The task: find the biaxial strain in the (001) plane at which FeNi6Pt (Pmm2) has a mean nearest-neighbour distance of 2.4695 Å, give or take 0.0005 Å. Calculations with EAM, run in LAMMPS, will answer it. In this tutorial, the only settings we can run are 0, +0.5, +1 and +1.5 %.

Starting at +1.5 %, the result is 2.4732 Å. So far the value is too high. Since stretching a crystal usually moves its atoms apart, the next setting should lie on the side this points to, so we try +0.5 %. It gives 2.4695 Å. Since this lies within the tolerance, no further runs are needed.